Here is the question. Which of these 11 sheets that contain sulfur has an electron affinity of 5.432 eV, within 0.060 eV? We calculate the electron affinity one candidate at a time, with optB86b-vdW in VASP. All structures had already been relaxed with PBE+D3(BJ). The values here were calculated on those structures.

Here is the band gap of each candidate. We know these from earlier calculations.

| candidate | form | band gap (eV) |
|---|---|---|
| W2SeS3 | 2 layers | 1.3 |
| Bi2S2O | 2 layers | 0.6 |
| ZrHf2S6 | single layer | 1.1 |
| WMo2S6 | single layer | 1.7 |
| Mo2Se3S | 2 layers | 1.1 |
| MoS2 | 5 layers | 0.9 |
| HfS3 | single layer | 1.0 |
| GaS | single layer | 2.5 |
| MgAu2SiS4 | single layer | 1.9 |
| Zr2HfS6 | 2 layers | 1.0 |
| Zr2Se3S | 2 layers | 0.3 |

Earlier results give us a hint for sheets that contain sulfur. Those with a larger band gap mostly have a smaller electron affinity. We let this guide the choice.

The search begins with Bi2S2O. Its electron affinity is 4.548 eV. Too low. We move to Zr2Se3S, whose band gap is smaller at 0.3 eV. That gives 5.446 eV. That is close enough to the target. This crystal is the one, and it took two runs to find.